**Looking for the right formation energy among crystals that contain cadmium**

Here we have 12 crystals that contain cadmium, and we want the one whose formation energy is -0.915 eV/atom, within 0.030 eV/atom. We'll compute formation energy candidate by candidate with r2SCAN in VASP 6.6.1.

Here is the mean nearest-neighbour distance of each candidate, from earlier calculations:

| candidate | structure | mean nearest-neighbour distance (Å) |
|---|---|---|
| ZnCdBi4O12 | Pm | 2.102 |
| Mg2ZnCd3O6 | Cm | 2.025 |
| Cd5Se2S3 | I-4m2 | 2.582 |
| CdCu2SnTe4 | I-42m | 2.645 |
| CdHgSn2Se2 | Pccm | 2.847 |
| Zn2Cd2Se3S | Pm | 2.450 |
| Zn3CdTe4 | P-43m | 2.679 |
| MgCd7Si4 | P-43m | 2.762 |
| ZnCdSeS | Pmc2_1 | 2.435 |
| CdAg2SnS4 | Ama2 | 2.456 |
| BaCd2As2 | P-3m1 | 2.869 |
| CdPbTe2 | P3m1 | 2.911 |

In crystals that contain cadmium, the trend from earlier results is that the formation energy is mostly higher where the mean nearest-neighbour distance is larger. We'll let that guide the choice.

The first candidate is CdHgSn2Se2, which gives -0.236 eV/atom.

Too high. Next is Zn2Cd2Se3S, whose mean nearest-neighbour distance is smaller at 2.450 Å, and it gives -0.796 eV/atom.

From a straight line through the last two results, the target sits at about 2.366 Å in mean nearest-neighbour distance. Nearest of the remaining candidates is ZnCdSeS (2.435 Å), which gives -0.819 eV/atom.

Since the result is above the target, we pick ZnCdBi4O12 with its smaller mean nearest-neighbour distance of 2.102 Å. That gives -0.935 eV/atom.

So the search stops here: this crystal is the one, found after four runs.